This search looks for the strain along [0001] under uniaxial stress at which the density of Si3Ge7 (R3m) equals 4.134 g/cm³, to within 0.005 g/cm³. All runs are done with GFN1-xTB in tblite 0.8.0. Only 0, +1.5, +3 and +4.5 % are possible as settings for the runs.

The first run, at 0 %, gives 4.168 g/cm³. The current result is too high, and stretching a crystal usually lowers its density. The search therefore continues with +1.5 %, which gives 4.135 g/cm³. This result is close enough to the target, so no further run is needed.